Worked example: choosing among crystals that contain oxygen by band gap

In this exercise we search among 9 crystals that contain oxygen for one whose band gap is 1.548 eV within 0.100 eV. Each candidate is calculated in turn with PBE+D3(BJ) in SIESTA 5.4.2. We start from what earlier calculations have already established, namely the volume per atom of each candidate, given in the table that follows.

```
candidate  structure  volume per atom (Å³)
BaNa2SnO4       C2/m                15.566
Sr2InSbO6     P4/mmm                14.245
MgCdO2        P4/mmm                11.809
CdCO3           R-3c                11.771
Mg2SiO4       spinel                 9.527
BaBiBrO2        I4mm                22.885
CaGeO3          R-3c                14.560
Sr6SnPbO2      Fm-3m                26.989
CdSnO2          Imma                17.092
```

For crystals that contain oxygen, earlier results indicate that volume per atom and band gap mostly run against each other. A larger volume per atom tends to mean a smaller value of band gap, and we let this steer the search.

The search opens with Mg2SiO4, whose band gap is 4.772 eV. The value lies above the target, so the next candidate should have a larger volume per atom. We take BaBiBrO2, with 22.885 Å³, and obtain 1.509 eV. We have therefore found the crystal we were looking for, after two runs in total.